The task: find the pressure that gives Ba2LaRuO6 (R-3) a lattice parameter c of 14.66 Å, within 0.01 Å. We use PBE in VASP. Only the settings 0, 1.5, 3 and 4.5 GPa are available for a run, and the search stays within them.

We start at 4.5 GPa and obtain 14.52 Å. So far the value is too low. We know that pressure usually shortens the lattice parameters. This points to 3 GPa as the next setting, and it yields 14.59 Å.

A linear estimate gives about 1.5 GPa. Since 1.5 GPa is the nearest available setting, we run it and get 14.66 Å. This lies within the tolerance, so the search stops after three runs.